Runs with PBEsol in VASP are used to find the share of Sb replaced by As at which Li3Sb (P6_3/mmc) reaches a volume per atom of 19.4 Å³. A deviation of up to 0.2 Å³ is accepted. Calculations are available only at 0, 33.3, 50, 83.3 and 100 %.

The search starts at 100 %. The result is 15.7 Å³. The first run used an extreme setting. Its value was too low. Only settings on one side remain. The next run uses 83.3 %. It gives 16.3 Å³. The direction is right, the step too short. The next setting is 50 %. It yields 17.5 Å³. The last step brought the value closer but not close enough. The search continues to 33.3 %. The result is 18.1 Å³. Further in the same direction lies 0 %. The run there gives 19.3 Å³. The result matches the target of 19.4 Å³ within the tolerance. No further run is needed.